The target is a band gap on the k-point mesh of 1.64 eV, within 0.07 eV. The candidates are 9 crystals of space group P6_3mc. They are calculated one after the other with PBE+U in VASP 6.6.1. Gaps under 0.1 eV are given as zero. Earlier calculations give the formation energy for each candidate. The values are listed below.

```
candidate   formation energy (eV/atom)
Sr3MnRu2O9                      -2.324
Rb6FeO4                         -1.278
Sr3Mn2WO9                       -2.650
Na3Li3MnO4                      -1.701
Na3CoAg3O4                      -0.866
Na6FeO4                         -1.437
K6FeO4                          -1.352
CoAg6O4                         -0.337
TaCr3Ag2O8                      -2.043
```

Earlier results for crystals of space group P6_3mc show that a higher formation energy mostly goes with a smaller band gap on the k-point mesh. This guides the choice among these candidates.

1. CoAg6O4 is calculated first and gives 0.00 eV.
2. Since the result is too low, the next choice is TaCr3Ag2O8, with a lower formation energy of -2.043 eV/atom. The calculation gives 1.66 eV.

Its result lies within the tolerance of the target value, 1.64 eV. This crystal is the one sought.